### Reaching a target change in volume per atom in PdTe2 (CdI2 type) by varying the pressure

The question addressed by these PBEsol calculations in SIESTA 5.4.2 is at which pressure the change in volume per atom of PdTe2 (CdI2 type) equals −7.2 %, within a tolerance of 0.3 %. Only the settings 2, 4, 6 and 8 GPa were available for the runs.

The first run, at 4 GPa, gives −5.2 %. This is too high, and a single run does not show which direction to go, so a second run is made at 2 GPa. It gives −2.8 %. According to a straight line through the previous two runs, the target lies at about 5.7 GPa. At 6 GPa, the setting closest to this, the calculation gives −7.0 %. This meets the target of −7.2 % within the tolerance, so the search stops after three runs.